## K2PtBr4 (P4/mmm): setting the mean nearest-neighbour distance by biaxial strain in the (001) plane

Target: a mean nearest-neighbour distance of 2.715 Å for K2PtBr4 (P4/mmm), within 0.001 Å. The setting varied is biaxial strain in the (001) plane, and each run uses r2SCAN in VASP 6.6.1. Runs can be performed only at -2, -1, 0, +1 and +2 %.

A first run at -1 % yields 2.720 Å. So far the value is too high. It is known that stretching a crystal usually moves its atoms apart. Accordingly, -2 % is tried next and gives 2.715 Å. That is close enough to 2.715 Å, and the search finishes here.